### Setting the mean nearest-neighbour distance of ZrPtS4 (C2/m) by adjusting the biaxial strain in the (100) plane

Question: at which biaxial strain in the (100) plane does the mean nearest-neighbour distance of ZrPtS4 (C2/m) reach 2.4454 Å, within 0.0006 Å? Calculations with PBE+D3(BJ) in VASP answer it. Runs are possible only at -1.5, -0.75, 0, +0.75 and +1.5 %.

First run at 0 %: 2.4479 Å. Because stretching a crystal usually moves its atoms apart, a value that is too high points to -0.75 % as the next setting. It gives 2.4451 Å. With this result inside the tolerance, the search is complete. An interpolation between runs gives about -0.670 % for exactly 2.4454 Å.